Finding the pressure at which NiPtSi2 (Pmn2_1) reaches a target mean nearest-neighbour distance

Calculations with PBEsol in Quantum ESPRESSO 7.5 are used to determine the pressure at which the mean nearest-neighbour distance of NiPtSi2 (Pmn2_1) equals 2.3317 Å, within a tolerance of 0.0020 Å. Calculations can be carried out only at the following settings: 0, 3, 6, 9 and 12 GPa.

The first run, at 0 GPa, gives 2.3432 Å.

Because the current value is too high and pressure usually brings the atoms closer together, the setting is moved accordingly. The run at 6 GPa gives 2.3229 Å.

The last two runs suggest, by a linear estimate, a setting of about 3.4 GPa. The closest one available is 3 GPa, and it yields 2.3330 Å.

This agrees with the target of 2.3317 Å within the tolerance, which concludes the search after three runs.